Crystals of space group P3m1 that contain sulfur: screening by band gap

Which of 8 crystals of space group P3m1 that contain sulfur has a band gap of 0.65 eV, within 0.03 eV? The band gap is calculated with PBEsol+U in Quantum ESPRESSO, one candidate at a time. The crystal structures were relaxed beforehand with PBEsol.

For every candidate the mean atomic mass is available beforehand:

```
candidate	mean atomic mass (u)
Cd4TeS3	84.2
Cd2SeS	84.0
ZnHgSeS	94.3
Hg2SeS	128.1
Zn2SeS	60.4
ZnCdSeS	72.2
Zn4TeS3	60.7
ZnPbSeS	95.9
```

Within crystals of space group P3m1 that contain sulfur, earlier data link a higher mean atomic mass with a smaller band gap in most cases. This guides the choice, and the rule is not applied beyond crystals of space group P3m1 that contain sulfur.

The first candidate is Hg2SeS, with a band gap of 0.00 eV.

The next candidate, ZnPbSeS, has a lower mean atomic mass of 95.9 u and gives 0.63 eV.

This crystal is the one that was looked for. No further candidates are checked.